**Which of the mercury-doped crystals has the wanted substitution energy**

Aim: among 10 mercury-doped crystals, find one with a substitution energy of 1.5 eV, within 0.2 eV. Candidates are calculated one by one with r2SCAN in the unnamed plane-wave code. The distance to the site's neighbours of every candidate is already known from earlier calculations. The values are these.

```json
[
  {"candidate": "Al4As3P", "crystal structure": "Amm2", "defect": "Hg-doped, cell of 64 atoms", "mean distance to neighbours (Å)": 2.59},
  {"candidate": "AlGaIn2Sb3As", "crystal structure": "Cm", "defect": "Hg-doped, cell of 32 atoms", "mean distance to neighbours (Å)": 2.74},
  {"candidate": "Mg2AgPd", "crystal structure": "Cmmm", "defect": "Hg-doped, +1.2% biaxial strain in the (110) plane, cell of 32 atoms", "mean distance to neighbours (Å)": 3.08},
  {"candidate": "TaAlCo2", "crystal structure": "Heusler", "defect": "Hg-doped, cell of 32 atoms", "mean distance to neighbours (Å)": 2.66},
  {"candidate": "AlGa2InO6", "crystal structure": "R3", "defect": "Hg-doped, cell of 40 atoms", "mean distance to neighbours (Å)": 2.23},
  {"candidate": "AlGaO3", "crystal structure": "R-3", "defect": "Hg-doped, cell of 40 atoms", "mean distance to neighbours (Å)": 2.23},
  {"candidate": "Ga2Te5", "crystal structure": "I4/m", "defect": "Hg-doped, cell of 56 atoms", "mean distance to neighbours (Å)": 2.84},
  {"candidate": "ScGaCu2O4", "crystal structure": "P-3m1", "defect": "Hg-doped, cell of 32 atoms", "mean distance to neighbours (Å)": 2.28},
  {"candidate": "Al5Mo", "crystal structure": "R-3c", "defect": "Hg-doped, cell of 48 atoms", "mean distance to neighbours (Å)": 2.84},
  {"candidate": "Zn4CdTe4Se", "crystal structure": "Imm2", "defect": "Hg-doped, cell of 50 atoms", "mean distance to neighbours (Å)": 2.76}
]
```

For mercury-doped crystals, earlier results link a larger distance to the site's neighbours with a lower substitution energy in most cases. That trend steers the choice of candidate. Hg-doped AlGa2InO6 is calculated first and gives 9.6 eV. Too high. The next candidate should have a larger distance to the site's neighbours, so Hg-doped Mg2AgPd (3.08 Å) is tried. It gives -0.2 eV. Since the value is too low, Hg-doped Ga2Te5 is chosen for its smaller distance to the site's neighbours of 2.84 Å. Its result is 1.5 eV. This crystal is the one sought. The search is complete after three runs.